### A search over the share of Si replaced by Ge for the density of Si (diamond)

The target is a density of 2.6 g/cm³ for Si (diamond), with a tolerance of 0.2 g/cm³, and the setting to be varied is the share of Si replaced by Ge. The calculations are done with PET-OMat-S in UPET 0.3.1. It should be kept in mind that the runs are restricted to the settings 0, 25, 50, 75 and 100 %.

The search begins at 25 %, where the result is 3.1 g/cm³. The value lies above the target. Since one run alone does not indicate the direction to take, a second calculation is done at 50 %, which gives 3.8 g/cm³. Drawing a straight line through the last two runs places the target near 7 %. The closest setting that can be used is 0 %, and there the result is 2.3 g/cm³. The closest result is that of 0 %, with 2.3 g/cm³. It belongs to one of the two neighbouring settings 0 % and 25 %, whose results enclose the target of 2.6 g/cm³ without either falling within the tolerance. A straight line between them reaches the target at about 9 %.